The aim is to find, among 13 crystals that contain nitrogen, one with a band gap of 1.464 eV to within 0.100 eV. Each candidate was calculated in turn with G0W0@PBE in VASP 6.6.1. The geometries used here come from an earlier relaxation with LDA. Known values of the mean atomic mass for the candidates are as follows.

```
candidate     structure  mean atomic mass (u)
YScGa2N4           P2/m                  41.2
Sc2AlInN4          P2/m                  36.0
Al2GaInN4           I-4                  36.8
ScInN2           P4/mmm                  46.9
YGaBiN3            P3m1                  68.3
Sc2Al3GaN6         P3m1                  27.1
ScInN2             Pmmn                  46.9
AlN         zinc blende                  20.5
In3BN4               Cm                  51.4
Sc3GaN4            Cmmm                  32.6
GaB2PN2            P3m1                  25.1
ScAlN2             Pmmn                  25.0
ScAl4GaN6          P3m1                  25.6
```

Going by earlier results for crystals that contain nitrogen, candidates with a higher mean atomic mass should mostly have a smaller band gap, so the choice is made on that basis.

For YGaBiN3, the first candidate, the band gap is 0.710 eV.

Since the value falls short, we chose In3BN4, with a lower mean atomic mass of 51.4 u, and obtained 0.553 eV.

The result for In3BN4 moved away from the target, against the rule of thumb, so the mean atomic mass is not all that counts. The search continues. Since the value falls short, we chose YScGa2N4, with a lower mean atomic mass of 41.2 u, and obtained 2.259 eV.

The value is too high, so the next candidate, ScInN2 (P4/mmm), has a higher mean atomic mass (46.9 u). It yields 1.403 eV.

This meets the target of 1.464 eV, so it is the crystal in question.